### Screening crystals that contain silicon for a given estimated Vickers hardness

Which of 13 crystals that contain silicon has an estimated Vickers hardness of 16.67 GPa, within 0.60 GPa? To answer this, I calculated the estimated Vickers hardness of one candidate after another with SevenNet-0 in SevenNet. Earlier calculations provide the bulk modulus for each candidate, as listed in the following table.

```
candidate         bulk modulus (GPa)
SiC (P3m1)                       206
Si7SnC8 (Pm)                     200
SiGe9 (R3m)                       49
Si5Sn2C (Cmm2)                    79
Si3Ge2SnN8 (Pm)                  177
Si5SnC6 (P3m1)                   186
Si7Ge3 (Cm)                       78
Si7Ge4Sn (Cm)                     69
Si3Ge8Sn6C3 (Pm)                  58
Si5Ge6Sn (Pmm2)                   67
Si5Ge3 (P-43m)                    78
Si4Ge5Sn (Cm)                     65
Si9C (I-4)                        92
```

In earlier results for crystals that contain silicon, the ones whose bulk modulus is higher mostly have an estimated Vickers hardness that is higher. This trend, which I apply only within crystals that contain silicon, guided the choice.

The estimated Vickers hardness of Si7Ge4Sn, the first candidate, is 4.74 GPa. The value is below the target. Moving to a higher bulk modulus, I calculated Si7SnC8, whose bulk modulus is 200 GPa, and found 16.96 GPa. That is within the tolerance of the target, and I stopped the search at this crystal.